## A search over pressure for a given density in BaLiF3 (cubic perovskite)

For BaLiF3 (cubic perovskite), we look for the pressure that brings the density to 5.858 g/cm³, allowing a tolerance of 0.020 g/cm³. Each run is a calculation with PBEsol in VASP 6.6.1. It is worth stating the constraint explicitly: the only settings available for runs are 0, 2, 4, 6 and 8 GPa.

The first calculation is done at 0 GPa. It gives 5.403 g/cm³. The value so far is too low. Since pressure raises the density, the next setting should lie on the side this indicates, and so we take 4 GPa, which gives 5.652 g/cm³. A linear estimate from the last two runs puts the target at roughly 7.3 GPa. The nearest setting is 8 GPa, which gives 5.868 g/cm³. This is within the tolerance, and the search is complete after three runs.